To find the biaxial strain in the (010) plane at which CoNi2Pd (Pmm2) has an in-plane stress of 4.4 GPa, within 0.9 GPa, a series of PBEsol calculations was run in VASP. Only the settings -2.4, -1.2, +1.2 and +2.4 % were available for the runs.

A first calculation at -1.2 % returns -5.0 GPa. At this point the result is too low. It is known that more stretching needs more tensile stress. This points the search toward +2.4 %, where the value is 7.5 GPa. From the last two runs, a linear estimate puts the target at about +1.5 %. The closest setting available is +1.2 %, and there the result is 4.1 GPa. That value is close enough to the target of 4.4 GPa, and no further runs are needed.